This study identifies, by calculation, the biaxial strain in the (100) plane required for the volume per atom of KLiH2O2 (Pm) to equal 13.363 Å³ within 0.030 Å³. All runs use PBE as implemented in VASP 6.6.1. The settings considered here are limited to -3, -2, -1 and 0 %.

A first run is performed at 0 % and gives 13.427 Å³.

The present value is too high. Because stretching a crystal usually gives it more volume, the appropriate next setting is -2 %, and this yields 13.115 Å³.

As the target is enclosed by the runs at -2 % and 0 %, we proceed to -1 %, between them, and obtain 13.268 Å³.

No admissible setting is found: -1 % and 0 % are neighbouring settings whose results bracket 13.363 Å³, but neither lies within the tolerance. The nearest result, 13.427 Å³, is obtained with 0 %, and a straight line between the two results reaches the target at about -0.4 %.